The task is to find which of 13 crystals that contain tantalum has a density of states near the Fermi level of 0.419 states/eV per atom, within 0.040 states/eV per atom. The density of states near the Fermi level is calculated for one candidate at a time, with PBEsol in SIESTA 5.4.2. The geometries were not relaxed in these runs. They had been relaxed with r2SCAN before. The mean atomic mass of every candidate is already known. It is listed below.

| candidate | structure | mean atomic mass (u) |
|---|---|---|
| Ta8Au | I4/mmm | 182.73 |
| TaW | Cmme | 182.39 |
| Ta4WMo5 | P4/mmm | 138.74 |
| HfTaGe | I4/mmm | 144.02 |
| Ti2Ta3 | I4/mmm | 127.72 |
| Ta2Nb3C5 | C2/m | 70.07 |
| HfTa2NbN4 | Pmm2 | 86.17 |
| TaPtMo2 | P4_2/mmc | 141.98 |
| TiTa2Ru3 | P4/mmm | 118.83 |
| Sr2TaFeO6 | P4/mmm | 50.80 |
| TaB2 | R-3m | 67.52 |
| TaW | Cmmm | 182.39 |
| Ta3Ru | Cmcm | 160.98 |

Earlier results for crystals that contain tantalum show a trend. Those with a higher mean atomic mass mostly have a higher density of states near the Fermi level. This guides the choice. The rule applies only to crystals that contain tantalum. The first candidate is Ta2Nb3C5. Its density of states near the Fermi level comes out at 0.342 states/eV per atom. The result is below the target. So a crystal with a higher mean atomic mass comes next: HfTa2NbN4, at 86.17 u. It yields 0.412 states/eV per atom. This crystal is the one sought. The search ends.